Task: find the biaxial strain in the (0001) plane at which the volume per atom of Cs2ClF (R-3m) reaches 34.479 Å³ within 0.060 Å³, using r2SCAN calculations in GPAW. The calculations can be run at -1.2, 0, +1.2 and +2.4 % and at no other setting.

The run at 0 % comes out at 34.087 Å³.

The value is too low. Since stretching a crystal usually gives it more volume, the next setting is +1.2 %, which gives 34.443 Å³. This matches 34.479 Å³ within the tolerance. The search ends after two runs.